A screen of crystals of space group Cm for a chosen effective electron mass

Among 10 crystals of space group Cm, we searched for one with an effective electron mass of 0.967 mₑ, within 0.030 mₑ, calculating the effective electron mass with GLLB-SC in GPAW for one candidate at a time. The calculations were carried out on structures relaxed with r2SCAN. The following table lists the candidates together with their band gap, taken from earlier calculations.

| candidate | band gap (eV) |
|---|---|
| Y2SiGeO7 | 8.029 |
| Zr2HfGeO8 | 6.208 |
| Al3In2BN6 | 2.832 |
| Ge2Bi2Se5 | 0.879 |
| Tl3AsSeS2 | 2.064 |
| Hf2Pt2SeS7 | 1.076 |
| ScAl3N4 | 5.772 |
| BaMgI2F2 | 4.990 |
| Cd6TeSe4S | 1.109 |
| Zn4TeSeS2 | 1.747 |

Earlier results for crystals of space group Cm showed that those with a larger band gap mostly had a larger effective electron mass. This trend guided the choice of candidates.

The search started with Cd6TeSe4S and obtained 0.103 mₑ.

This result was too low, so a crystal with a larger band gap was taken next: Zr2HfGeO8, with 6.208 eV, gave 0.980 mₑ.

This crystal was accordingly the one sought, and no further candidates were examined after two runs.